Adjusting the biaxial strain in the (110) plane to set the Fermi velocity of TaCo3 (Cu3Au type)

We sought the biaxial strain in the (110) plane at which TaCo3 (Cu3Au type) had a Fermi velocity of 2.66 ×10⁵ m/s, within 0.01 ×10⁵ m/s, and answered the question with PBEsol in FLEUR MaX-R8.1. No settings other than -1.5, -0.75, 0, +0.75 and +1.5 % could be used for the runs.

Starting at 0 %, the calculation gave 2.60 ×10⁵ m/s. As the result lay below the target and the direction was not yet known, a second run was made at +0.75 %. This gave 2.55 ×10⁵ m/s. A straight line through the two most recent runs met the target at roughly -0.90 %. Since -0.75 % was the nearest available setting, it was taken next. It gave 2.63 ×10⁵ m/s. A linear estimate from the last two runs placed the target near -1.31 %. The run was made at the nearest available setting, -1.5 %, and gave 2.66 ×10⁵ m/s. This result met the target of 2.66 ×10⁵ m/s within the tolerance, which ended the search after four runs.